We look for the biaxial strain in the (010) plane at which SiGe2Sn (Pmm2) has a volume per atom of 25.253 Å³, within 0.040 Å³, and run GFN1-xTB calculations in tblite to find it. The workflow accepts only -3, -2, -1 and 0 % as settings, so the answer has to come from this list.

At -2 %, the first calculation yields 25.172 Å³.

With the value too low, we turn to -1 %, because stretching a crystal usually gives it more volume. This run gives 25.391 Å³.

Between -2 % and -1 % there is no further setting to try, and neither result falls within the tolerance of the target. The best we have is -2 %, which gives 25.172 Å³. Interpolating linearly, 25.253 Å³ would lie at about -1.6 %.